To find which of 9 films with (11-20) faces that contain tellurium reaches a work function of 4.853 eV within 0.010 eV, the candidates are calculated one by one with PBE in the unnamed plane-wave code.

For each candidate, the mean nearest-neighbour distance is already known from earlier calculations and is given in the following table.

```
candidate          crystal structure                    film  mean nearest-neighbour distance (Å)
CdSnTe3(11-20)                   R3m                   6.6 Å                                 2.81
AlAgTe2(11-20)                  R-3m                   6.1 Å                                 2.78
PtTeSe(11-20)                   P3m1                   9.8 Å                                 2.53
ScSb3Te2Se(11-20)                R3m                   6.2 Å                                 2.82
Cu2TeSe(11-20)                 P-6m2                   6.1 Å                                 2.43
CrNiTeSe(11-20)                    –  8 Å, Se at the surface                                 2.51
MnNiTeSe(11-20)                 P3m1                   5.8 Å                                 2.44
Cd3TeS2(11-20)                 P-3m1                   6.0 Å                                 2.75
CrAgTe2(11-20)                   R3m                   6.2 Å                                 2.69
```

Among films with (11-20) faces that contain tellurium, a larger mean nearest-neighbour distance has mostly gone with a smaller work function in earlier results, and the choice of candidates follows this.

For Cd3TeS2(11-20), the first candidate, the work function comes out as 4.934 eV.

Since the value is too high, a crystal with a larger mean nearest-neighbour distance is chosen next. This is CdSnTe3(11-20), with 2.81 Å, and it gives 4.847 eV.

This crystal is therefore the one that was sought.